We want the biaxial strain in the (0001) plane at which K2TaNbO6 (R3m) has an effective electron mass of 0.690 mₑ, to within 0.020 mₑ. The runs below use PBE in CP2K. Keep in mind that the calculations are available at 0, +0.75, +1.5 and +2.25 % and at no other settings.

Run 1 is at 0 % and yields 0.622 mₑ. We began at the edge of the range of settings, and the value fell short. The search can only continue on the remaining side, and the next candidate is +1.5 %, giving 0.796 mₑ. Drawing a straight line through the last two results, the target falls at about +0.59 %. The nearest setting we can use is +0.75 %. It gives 0.691 mₑ. That meets the target within the tolerance, which ends the search after three runs.